The task is to determine the thickness of a film with (100) faces that brings the density of states near the Fermi level of Nb4CN2 (I4/mmm) to 0.573 states/eV per atom ± 0.007 states/eV per atom, by calculations with PBE in Quantum ESPRESSO. Results can be obtained at 4.4, 6.6, 8.9 and 11.1 Å, but not at intermediate settings.

The search begins at 8.9 Å, which gives 0.515 states/eV per atom. The value is below the target, but the direction of change is not yet known. At 11.1 Å, a second run gives 0.512 states/eV per atom. As the previous step went in the wrong direction, the next run is made on the other side, at 6.6 Å. It gives 0.573 states/eV per atom. The target was 0.573 states/eV per atom. This result is within the tolerance, so no further run is needed.